### Search for a target cohesive energy among crystals that contain indium

Calculations with r2SCAN in VASP, made for one candidate at a time, are used to identify which of 9 crystals that contain indium has a cohesive energy of 3.197 eV/atom, within 0.060 eV/atom.

Each candidate's mean nearest-neighbour distance, from earlier calculations, appears in the table below.

```json
[
  {"candidate": "In2AsP", "structure": "P-4m2", "mean nearest-neighbour distance (Å)": 2.5872},
  {"candidate": "InAlN2", "structure": "P-4m2", "mean nearest-neighbour distance (Å)": 1.9748},
  {"candidate": "AlInAsP", "structure": "P3m1", "mean nearest-neighbour distance (Å)": 2.4376},
  {"candidate": "Al3InN4", "structure": "P-43m", "mean nearest-neighbour distance (Å)": 1.9374},
  {"candidate": "In2TeS4", "structure": "I4/m", "mean nearest-neighbour distance (Å)": 2.5281},
  {"candidate": "Al2In2SbAs3", "structure": "Amm2", "mean nearest-neighbour distance (Å)": 2.5462},
  {"candidate": "Al3InP4", "structure": "Amm2", "mean nearest-neighbour distance (Å)": 2.3865},
  {"candidate": "Al3InAs4", "structure": "Amm2", "mean nearest-neighbour distance (Å)": 2.4756},
  {"candidate": "InP", "structure": "zinc blende", "mean nearest-neighbour distance (Å)": 2.5569}
]
```

Guided by earlier results for crystals that contain indium, in which a larger mean nearest-neighbour distance mostly came with a lower cohesive energy, the search picks its candidates accordingly.

First in line is Al3InAs4. Its calculated cohesive energy is 3.640 eV/atom. This is too high, so a crystal with a larger mean nearest-neighbour distance comes next: InP, whose mean nearest-neighbour distance is 2.5569 Å. It gives 3.277 eV/atom. A linear estimate puts the target at a mean nearest-neighbour distance of about 2.5748 Å. Of the remaining crystals, In2AsP is nearest, at 2.5872 Å, and it yields 3.149 eV/atom. This crystal is therefore the one sought, and the search ends.